# Screening films that contain oxygen for a chosen electron affinity

This search covers 15 films that contain oxygen. The target is an electron affinity of 6.34 eV, within 0.20 eV, and each candidate gets its own PBE run in VASP 6.6.1. For each candidate, the band gap is known from earlier calculations:

```
candidate         crystal structure    film  band gap (eV)
Mg2ZnCdO4(11-20)               P3m1   5.0 Å          1.740
SnO2(010)                      Pbcn   8.7 Å          0.968
BaSrO2(110)                  P4/mmm  13.6 Å          1.957
HfO2(001)                    rutile   9.7 Å          3.903
MgZn3O4(11-20)                 P3m1   8.2 Å          1.642
Sc2TaNbO8(010)                 Cmmm  10.4 Å          1.970
NbInO4(001)                    P2/c  10.4 Å          2.537
In2O3(10-11)                   R-3c   9.2 Å          0.873
ScPO4(110)                 I4_1/amd   4.7 Å          4.035
Ba2TiO4(001)                 I4/mmm   6.7 Å          1.865
Mg3ZnO4(11-20)                 R-3m   7.6 Å          1.272
Sr2MgWO6(100)                  I4/m   8.4 Å          1.911
CdO(110)                zinc blende   5.5 Å          0.837
Au2O3(010)                     Fdd2   9.7 Å          0.210
BaSn2PbO6(100)                I-42m   8.8 Å          1.028
```

Earlier results for films that contain oxygen show that a larger band gap mostly goes with a smaller electron affinity. This guides the choice. We start with Ba2TiO4(001), which gives 1.40 eV. That falls short. A smaller band gap should help, so we take CdO(110) with 0.837 eV. It yields 4.75 eV. The linear estimate is a band gap of about 0.349 eV. The closest remaining candidate is Au2O3(010), at 0.210 eV, which gives 6.34 eV. This is the crystal we wanted. We stop here.